## Searching crystals that contain phosphorus for a given effective electron mass

This search looks for a crystal with an effective electron mass of 0.35 mₑ, within 0.02 mₑ, among 10 crystals that contain phosphorus. The effective electron mass is calculated with r2SCAN in VASP 6.6.1, one candidate at a time.

The following table lists the minimum direct gap of each candidate. These values come from earlier calculations.

```
candidate,minimum direct gap (eV)
Ga3BP2N2 (P-4m2),0.531
Al4As2PN (I-4),1.328
AlIn3AsP3 (P3m1),1.068
RbSn2P3O12 (R-3),4.557
Sr2InPO6 (P4/mmm),2.491
KPH2SeO3 (Cm),4.642
Al5Sb2P3 (R3m),1.036
Y2Mg3P4 (P-43m),2.057
Ga7As5P2 (R3m),1.223
CdP4 (P4_12_12),1.387
```

Among crystals that contain phosphorus, a larger minimum direct gap mostly goes with a larger effective electron mass. The search uses this to choose the next candidate.

The search starts with Ga3BP2N2. The result is 0.18 mₑ. This result is too low. The next candidate therefore has a larger minimum direct gap. It is CdP4, with a minimum direct gap of 1.387 eV. Its result is 0.88 mₑ. From the two latest results, a linear estimate puts the target at a minimum direct gap of 0.739 eV. The next candidate is Al5Sb2P3, whose minimum direct gap is 1.036 eV. The calculation gives 0.35 mₑ. This crystal meets the tolerance. The search among candidates is complete.